# Setting the minimum direct gap of NaF (rock salt) by adjustment of biaxial strain in the (111) plane

For NaF (rock salt), the biaxial strain in the (111) plane is varied until the calculated minimum direct gap equals 7.092 eV within 0.010 eV. All runs use SCAN in GPAW 26.7.0. The crystal structures used here had previously been relaxed with PBEsol. Calculations are available only at the following settings: -0.75, 0, +0.75 and +1.5 %.

An initial run is made at +0.75 % and gives 6.977 eV. The value is too low, and one run alone does not indicate the direction of change. A second run at 0 % gives 7.052 eV. Drawing a straight line through the two most recent results gives an estimate of about −0.40 %. At −0.75 %, the nearest setting available, the value is 7.094 eV. This meets the tolerance, and the search is complete after three runs.